The question is which of 15 crystals of two elements has a shear modulus of 49 GPa, within 4 GPa. I calculated the shear modulus one candidate at a time with RPBE in SIESTA. Earlier calculations give the volume per atom of each candidate, listed in the table below.

| candidate | structure | volume per atom (Å³) |
|---|---|---|
| FeCo | CsCl type | 11.9 |
| ZrO2 | P4_2/mnm | 13.3 |
| ZrW | Cmmm | 18.9 |
| In2O3 | R-3c | 13.9 |
| AlIr | CsCl type | 13.9 |
| ZrO2 | I4_1/amd | 14.9 |
| HgTe | wurtzite | 36.9 |
| ZrC | rock salt | 13.2 |
| HfN | zinc blende | 15.1 |
| AlRu | CsCl type | 13.8 |
| MgCd3 | P-6m2 | 23.1 |
| InAs | Pa-3 | 28.5 |
| WS3 | ReO3 type | 26.3 |
| SiGe | zinc blende | 22.8 |
| WC | zinc blende | 13.2 |

For crystals of two elements, earlier results show that those with a larger volume per atom mostly have a lower shear modulus, so I used that to guide the choice.

First I calculated MgCd3 and got 11 GPa. That is too low. The next candidate has a smaller volume per atom. It is HfN, at 15.1 Å³, and it gives 84 GPa. The straight line through the last two points hits the target around a volume per atom of 18.9 Å³. ZrW is closest among the rest, with 18.9 Å³, and gives 48 GPa. That matches 49 GPa, so this is the crystal I was after, found in three runs.